Target: a lattice parameter b of 3.70 Å for ZrTi2TaSi8 (Pmm2), within 0.01 Å. To get there, the share of Si replaced by Sb is changed and each run is calculated in VASP with r2SCAN. The available settings are 0, 3.12, 6.25 and 12.5 %, and no others can be run.

Beginning with 3.12 %, the value comes out at 3.62 Å. Too low so far, and one run does not show which way to go. A second run at 6.25 % gives 3.65 Å. Drawing a straight line through the two latest results points to roughly 11.5 %. At 12.5 %, the nearest setting, the value is 3.69 Å. Done after three runs. The setting 12.5 % gives 3.69 Å.

Each run from the steps above appears here in sequence.

| share replaced (%) | b (Å) |
|---|---|
| 3.12 | 3.62 |
| 6.25 | 3.65 |
| 12.5 | 3.69 |